To identify a crystal with an elastic constant C12 of 52.93 GPa (tolerance 3.00 GPa) among 12 crystals that contain gold, candidates were calculated sequentially with PET-OMat-S in UPET.

Values of volume per atom for each candidate, from earlier calculations, are listed below.

```
candidate   structure  volume per atom (Å³)
ZrInCoAu         P4mm                  18.3
CuAuSn2         P-31m                  21.8
InAg2Au       Heusler                  18.9
ScAuO2           R-3m                  14.2
AuPt7           Fm-3m                  15.8
In4Cu7Au        P-3m1                  15.8
In2Au2Bi         P3m1                  25.8
Rb2InAuI6      P4/mmm                  42.5
AuIrTe2          R-3m                  27.9
Au3Pd3Sn2        R-3m                  18.1
LiCdAuSn        F-43m                  19.9
ZnAu3      Cu3Au type                  17.2
```

For crystals that contain gold, earlier results indicate that a larger volume per atom mostly goes with a lower elastic constant C12. The next candidate is chosen on this basis.

1. The first candidate is ZnAu3. Its elastic constant C12 comes out as 119.66 GPa.
2. Since the value is above the target, AuIrTe2 is chosen next for its larger volume per atom of 27.9 Å³. It yields 46.09 GPa.
3. From a straight line through the two most recent results, the target lies at a volume per atom of about 26.9 Å³. The next run is therefore In2Au2Bi (volume per atom 25.8 Å³), giving 47.49 GPa.
4. A linear estimate from the last two results gives a volume per atom of roughly 17.6 Å³. The closest remaining candidate is Au3Pd3Sn2 (18.1 Å³), with a result of 117.31 GPa.
5. Above target. Next is CuAuSn2, with a larger volume per atom (21.8 Å³). Result: 45.92 GPa.
6. The linear estimate is a volume per atom of about 21.4 Å³. Among the candidates not yet calculated, LiCdAuSn is closest with 19.9 Å³. It gives 53.99 GPa.

This is the required crystal. The search is complete after six runs.